Searching among crystals that contain gallium for a chosen effective electron mass

One at a time, 9 crystals that contain gallium are examined with PBE+D3(BJ) in CP2K to find a crystal whose effective electron mass comes to 0.241 mₑ, within 0.010 mₑ. The atomic positions and cell shapes come from a prior relaxation at the PBEsol level. Earlier calculations provide the band gap of each candidate, as listed below.

\begin{tabular}{lr}
\hline
candidate & band gap (eV) \\
\hline
Al2Ga3InN6 (Cm) & 1.8 \\
AlGa2InO6 (R3) & 2.6 \\
AlGa3F12 (Im-3m) & 4.5 \\
Ga2O3 (C2/m) & 2.3 \\
Ga5As3P2 (R3m) & 0.9 \\
LuGaO3 (C2/m) & 2.9 \\
AlGaAg2O4 (C2/m) & 0.3 \\
GaF3 (ReO3 type) & 3.9 \\
AlGaInP3 (Imm2) & 1.5 \\
\hline
\end{tabular}

Previous results for crystals that contain gallium reveal that the band gap and the effective electron mass tend to rise together, those with a larger band gap mostly having a larger effective electron mass. This helps to narrow the search. For Al2Ga3InN6, the first crystal examined, the result is 0.199 mₑ. The result falls short of the target, and the search turns to a larger band gap. The choice is Ga2O3, at 2.3 eV, which yields 0.234 mₑ. This crystal is therefore the one sought, and the search ends here.